## Adjustment of pressure to set the volume per atom of BaSrSeO (P4/mmm)

At what pressure does the volume per atom of BaSrSeO (P4/mmm) equal 26.709 Å³ to within 0.100 Å³? This is determined by SevenNet-l3i5 calculations in SevenNet. The set of permitted settings is restricted to 0, 2, 4 and 6 GPa.

At 0 GPa the calculation yields 27.750 Å³. The setting 4 GPa is chosen next, since the value so far is too high and pressure lowers the volume per atom. The calculation at 4 GPa gives 25.855 Å³. Assuming a straight line through the last two results, the target lies near 2.2 GPa. The run is made at the closest available setting, 2 GPa, and gives 26.711 Å³. The tolerance is met, and no further runs are needed. The search took three runs.

All runs described above are listed below in the order in which they were made.

| pressure (GPa) | volume per atom (Å³) |
|---|---|
| 0 | 27.750 |
| 4 | 25.855 |
| 2 | 26.711 |